The search described below seeks the strain along [010] under uniaxial stress at which NiRuSiGe (P2_1) has a uniaxial stress of -1.01 GPa, within 0.20 GPa, with every run done with PBE in CP2K. Runs are available at -1, -0.5, +0.5 and +1 % and at no other settings, which means the setting in question can only be one of these.

The first run, at +0.5 %, gives 0.79 GPa. It is known that more stretching needs more tensile stress. With the current value too high, this pointed the search toward -1 %, and the run there gave -1.80 GPa. Drawing a straight line through the two most recent points puts the target at roughly -0.54 %, and the run at -0.5 %, the nearest available setting, yields -0.87 GPa. Since the value is within the tolerance, the search ends at this run, having used three runs in total.